This search covers 10 crystals that contain beryllium. We seek a longitudinal speed of sound of 6.685 km/s within 0.090 km/s. Each candidate is calculated in turn with PET-OMAD-S in UPET 0.3.1.

For each candidate, the volume per atom is known from earlier calculations. The values are as follows.

```
candidate	volume per atom (Å³)
Zn3BeSe4 (P-43m)	20.90
Be2AlRh3 (P-3m1)	11.41
ZnBe2Cu3 (P-3m1)	10.52
BeCd2SeS2 (Imm2)	21.79
LiBe2Ge2 (P4/nmm)	14.20
Mg3BeSe4 (P-43m)	23.54
Ti4Be3Ru (Im-3m)	13.01
BeCd2TeSe2 (P3m1)	26.04
BeNi (CsCl type)	8.63
Be4SeS3 (P-43m)	14.82
```

In earlier results for crystals that contain beryllium, a lower longitudinal speed of sound mostly comes with a larger volume per atom. Candidates are chosen with this in mind.

1. The first candidate is Zn3BeSe4. Its longitudinal speed of sound comes out at 4.602 km/s.
2. Below the target, the search moves to a smaller volume per atom and takes ZnBe2Cu3 (10.52 Å³). This gives 5.353 km/s.
3. Since this is too low, a crystal with a smaller volume per atom is taken next: BeNi, with a volume per atom of 8.63 Å³, which gives 6.711 km/s.

BeNi yields 6.711 km/s, which meets the target. The search ends here.